A search over share of Al replaced by Ga for a chosen formation energy of Al2Ru (Fddd)

Calculations with r2SCAN in VASP were used to determine at which share of Al replaced by Ga the formation energy of Al2Ru (Fddd) came to -0.44 eV/atom, within 0.02 eV/atom. Runs were possible at 0, 25, 50, 75 and 100 % and at no intermediate or further settings.

Starting at 25 %, the first result was -0.70 eV/atom. The value lay below the target, but one run did not indicate the direction of change. A second run at 75 % gave -0.53 eV/atom.

The last step had gone the right way but not far enough, so the next run was made further on, at 100 %. It gave -0.44 eV/atom. The search was therefore finished, having reached -0.44 eV/atom within the tolerance.